### Density of GePbCl6 (P312) as a function of share of Ge replaced by Si

This section determines the share of Ge replaced by Si at which the density of GePbCl6 (P312) reaches 3.366 g/cm³, within 0.010 g/cm³, using PBE+D3(BJ) calculations in VASP. Runs can be carried out at 0, 33.3, 66.7 and 100 %, and at no other setting.

A first calculation at 33.3 % yields 3.295 g/cm³.

To learn which way to move from a value below the target, a second calculation is carried out at 100 %. It gives 3.142 g/cm³.

A straight line through the last two runs reaches the target at about 2 %. The nearest available setting is 0 %, which gives 3.370 g/cm³.

The target of 3.366 g/cm³ is thereby met within the tolerance, and the search ends after three runs.